**Which biaxial strain in the (001) plane gives the wanted in-plane stress for SrO (rock salt)**

This search looks for the biaxial strain in the (001) plane that gives SrO (rock salt) an in-plane stress of −1.5 GPa. The tolerance is 0.3 GPa. Each run uses PBEsol in the unnamed plane-wave code. Settings are fixed in advance. They are -1.6, -0.8, +0.8 and +1.6 %, and runs are possible at these only.

The opening run uses +0.8 %. It yields 1.6 GPa.

The value so far is too high. It is known that more stretching needs more tensile stress. The next setting is therefore −0.8 %. It gives −1.7 GPa. The result meets the target of −1.5 GPa within the tolerance. The search stops after two runs.